Here the question is which of 8 crystals that contain bromine reaches a formation energy of -0.6305 eV/atom, within 0.0500 eV/atom. The candidates are calculated with PBE in VASP, one at a time. For each candidate, the volume per atom is known from earlier calculations:

```
candidate            volume per atom (Å³)
Rb2CaZnBr6 (Fm-3m)                   33.6
Mg2Cd2P2BrCl (C2)                    28.9
Cu3BrCl2 (Immm)                      17.9
Cs4NbAlBr12 (R-3m)                   39.1
BaYbPBr (R3m)                        32.1
Ag2IBr (C2/m)                        27.2
MgPb2Br6 (P-3m1)                     31.9
Cs2AlCuBr6 (P4/mmm)                  32.0
```

Earlier results for crystals that contain bromine show that those with a larger volume per atom mostly have a lower formation energy, and this guides the choice of candidates.

1. We begin with Ag2IBr. Its formation energy comes out as -0.3319 eV/atom.
2. Too high. MgPb2Br6, with a larger volume per atom of 31.9 Å³, comes next. It yields -1.0698 eV/atom.
3. A linear estimate from the two most recent results suggests a volume per atom of roughly 29.1 Å³. The closest candidate left is Mg2Cd2P2BrCl, at 28.9 Å³, which yields -0.7283 eV/atom.

After three runs, it is worth taking stock. The rule behind the search, together with the values computed so far, places the wanted volume per atom between 27.2 Å³ and 28.9 Å³. None of the candidates left to try has a value in that interval, so the search stops at this point. Of the crystals computed, Mg2Cd2P2BrCl came closest, at -0.7283 eV/atom.